# Finding the shear strain between [001] and [110] that gives Ti2Pt2SiGe (P-4m2) a target minimum direct gap

The question is which shear strain between [001] and [110] brings the minimum direct gap of Ti2Pt2SiGe (P-4m2) to 1.085 eV within 0.020 eV. I calculate this with G0W0@PBEsol in VASP. The crystal structures had been relaxed with PBEsol before these calculations. My calculations cover 0, +2.25, +4.5 and +6.75 % and nothing else.

The first run, at 0 %, gives 1.296 eV. At the extreme setting used first, the computed value is too high. The remaining settings lie on a single side, and +2.25 % is taken next. It gives 1.195 eV. The last two runs, joined by a straight line, point to about +4.7 %. I take +4.5 % as the nearest setting and obtain 1.087 eV. It meets the target of 1.085 eV within the tolerance, so I made no further runs.